Calculations with r2SCAN in the unnamed code, done for one candidate at a time, are used to find which of 14 crystals of two elements has a Drude plasma energy of 3.736 eV, within 0.200 eV.

For each candidate, earlier calculations provide the Fermi velocity:

```
candidate     structure  mean Fermi velocity (×10⁵ m/s)
In2Ag      antifluorite                            13.0
LaI2           fluorite                             1.3
Cu2Pd            I4/mmm                             9.1
NbIr3        Cu3Au type                             6.6
ZrP2             P6/mmm                             7.8
ZrS           NiAs type                             3.9
Rh2Ru              Immm                             5.2
AgO            P4_2/mmc                             3.6
BaZn          CsCl type                             6.3
Au3Pt             P-6m2                             9.7
Ag3Ir             P-6m2                             5.1
CoSi2          fluorite                             7.9
Al3Cu              Cmmm                            10.6
Sc3In        Cu3Au type                             1.9
```

For crystals of two elements, earlier results point to a trend: a higher Fermi velocity mostly comes with a higher Drude plasma energy. The choice of candidates follows it.

1. For AgO, the first candidate, the result is 3.328 eV.
2. With the value below the target, ZrS is tried next for its higher Fermi velocity of 3.9 ×10⁵ m/s. The result is 3.712 eV.

With this crystal found, the search is complete after two runs.